Here there are 11 crystals that contain iron, and the goal is the one whose volume per atom comes to 13.321 Å³, within 0.100 Å³. Each candidate is calculated separately with PBEsol, using VASP.

For every candidate the mean atomic mass is already known, and here it is:

\begin{tabular}{lrr}
\hline
candidate & structure & mean atomic mass (u) \\
\hline
FeCoB2 & Pmn2\_1 & 34 \\
FeCoPd2 & Heusler & 82 \\
Fe5Co3NiPt & Amm2 & 71 \\
AlFeRe2 & Pmmm & 114 \\
Fe3NiPdPt & P4mm & 88 \\
FeCo & P2/c & 57 \\
TaFePb4O8 & Cmmm & 85 \\
FeCoPd2 & Pmmm & 82 \\
Fe5Co2NiPt2 & P4/mmm & 85 \\
FeCo3Pd2 & P3m1 & 74 \\
FeP & I4/mmm & 43 \\
\hline
\end{tabular}

Earlier results for crystals that contain iron show that a higher mean atomic mass mostly goes with a larger volume per atom, and we use that to pick the next candidate. The first candidate is FeP, with a volume per atom of 12.354 Å³. We're below the target, so we pick FeCo, whose mean atomic mass of 57 u is higher. That gives 10.864 Å³. For FeCo the rule of thumb fails, and the result drifts away from the target. So the mean atomic mass isn't everything, and we carry on. We're below the target, so we pick Fe3NiPdPt, whose mean atomic mass of 88 u is higher. That gives 12.717 Å³. Since that is too low, AlFeRe2, with a higher mean atomic mass of 114 u, is next. Result: 13.351 Å³. This is the one we wanted, and the search ends after four runs.